**Searching among crystals that contain germanium for a crystal with a chosen minimum direct gap**

Among 10 crystals that contain germanium, one with a minimum direct gap of 1.1 eV within 0.2 eV is sought. The calculations use mBJ in VASP, one candidate at a time. Before these calculations, all structures were relaxed with r2SCAN.

Below, each candidate is listed with its known mean atomic mass.

\begin{tabular}{lrr}
\hline
candidate & structure & mean atomic mass (u) \\
\hline
MgSiGeSnN4 & Cm & 37 \\
Cd2SiGeAs4 & I-4 & 78 \\
HfGe3O8 & Cmmm & 44 \\
SiGeO4 & P2\_1/c & 27 \\
KGeI3 & R3m & 98 \\
In2SiGeO7 & Cm & 40 \\
GeC2O6 & C222 & 21 \\
Ge3N4 & I-43d & 39 \\
Sc2GeTe3Se & Imm2 & 89 \\
Hf2GeO6 & Immm & 58 \\
\hline
\end{tabular}

For crystals that contain germanium, earlier results indicate that minimum direct gap mostly falls where mean atomic mass is higher. The search uses this to pick candidates. For the first candidate, Ge3N4, the minimum direct gap comes out at 3.4 eV. Since the result is above the target, Cd2SiGeAs4 is chosen next for its higher mean atomic mass of 78 u. Its result is 1.0 eV. This crystal is the one that was looked for, and the search ends here.